The task is to find, among 12 crystals of two elements, a crystal with a maximum atomic spin moment of 1.593 μB, within 0.090 μB. Candidates are calculated one at a time with optB88-vdW in SIESTA. Structural relaxation preceded these calculations and was carried out with PBE.

For each candidate, the density of states near the Fermi level from previous calculations is given in the table below.

| candidate | structure | DOS within 0.2 eV of the Fermi level (states/eV per atom) |
|---|---|---|
| FePd4 | R-3m | 1.2 |
| FeRh | CsCl type | 1.0 |
| FeNi4 | C2/m | 1.3 |
| FeCu4 | R-3m | 0.5 |
| CoIr | Pm | 1.4 |
| Fe3Pt | P2/m | 0.7 |
| Li3Fe | Cu3Au type | 1.4 |
| MnRu | Cmmm | 1.4 |
| NiPt | R-3m | 1.5 |
| CoRu | Cmmm | 1.7 |
| RuOs | Cmmm | 1.5 |
| Ni3Pt | P2/m | 1.4 |

Earlier results for crystals of two elements show that a higher density of states near the Fermi level mostly comes with a smaller maximum atomic spin moment. This trend guides the choice of candidates. The first candidate is Li3Fe, with a calculated maximum atomic spin moment of 2.866 μB. This is above the target, so the next candidate has a higher density of states near the Fermi level: CoRu, with a density of states near the Fermi level of 1.7 states/eV per atom. It gives 1.619 μB. The search ends here, since this crystal meets the target within the tolerance.